## A crystal with a set minimum direct gap, chosen from films with (100) faces

This section searches 12 films with (100) faces for one whose minimum direct gap is 1.631 eV, within 0.200 eV. Each candidate is calculated in turn with LDA in Quantum ESPRESSO 7.5. For each candidate, the mean nearest-neighbour distance is already known from earlier calculations and is given below.

```
candidate          crystal structure                     film  mean nearest-neighbour distance (Å)
SnPb4Se5(100)                 I4/mmm                    8.5 Å                                 2.81
IrSbS(100)                    Pmn2_1                    3.8 Å                                 2.35
GaIn2As3(100)                  I-4m2                    4.2 Å                                 2.48
Zn3Hg3Cl2F10(100)                  –  10 Å, Cl at the surface                                 2.10
ZnHgF4(100)                     Cmmm                   14.0 Å                                 2.04
SiO2(100)                   P4_12_12                    4.9 Å                                 1.62
Hf3Sn2O10(100)                     –   9 Å, Sn at the surface                                 2.07
Al2O3(100)                      C2/m                    5.7 Å                                 1.78
PbClF(100)                    P4/nmm                    4.0 Å                                 2.45
GaAlP2(100)                    P-4m2                   17.3 Å                                 2.33
Hf3Ti2O10(100)                     –   9 Å, Ti at the surface                                 1.96
ZnO(100)                    P4_2/mnm                    8.3 Å                                 1.87
```

Since earlier results for films with (100) faces show that those with a larger mean nearest-neighbour distance mostly have a smaller minimum direct gap, the mean nearest-neighbour distance of each candidate offered a guide to where its minimum direct gap would lie. The first result is that of Al2O3(100): 4.442 eV. This is above the target, and GaAlP2(100) is chosen next for its larger mean nearest-neighbour distance of 2.33 Å. It yields 1.445 eV. The search ends here, as this crystal is the one that was looked for.